Target: a minimum direct gap of 1.050 eV for K3Bi (Fm-3m), within 0.020 eV. Setting varied: pressure. Each run is calculated with r2SCAN in VASP. Only the settings 0, 0.5, 1 and 1.5 GPa are supported for runs.

At 0 GPa, the first run yields 0.724 eV. Only settings on one side of the first run remain, since that run sat at the end of the range and fell below the target. Running 1 GPa gives 0.951 eV.

The linear estimate from the last two runs is about 1.44 GPa. The run at 1.5 GPa, the closest available setting, gives 1.055 eV. The target of 1.050 eV is met within the tolerance after three runs.